The question is at which biaxial strain in the (001) plane the basal-plane lattice thermal conductivity at 300 K of LiSiBO4 (I-4) reaches 22.0 W/(m K), within 0.3 W/(m K). Calculations with PET-OMAD-S in UPET are used to answer it. Calculations could be carried out only at the following settings: -0.8, 0, +0.8 and +1.6 %.

Starting at +1.6 %, the calculation yielded 17.6 W/(m K). Because the first run was made at the extreme setting and its result was too low, the search can proceed in one direction only. The run at 0 % followed and gave 21.9 W/(m K). The result agrees with the target of 22.0 W/(m K) within the tolerance, so no further runs are needed. The search took two runs.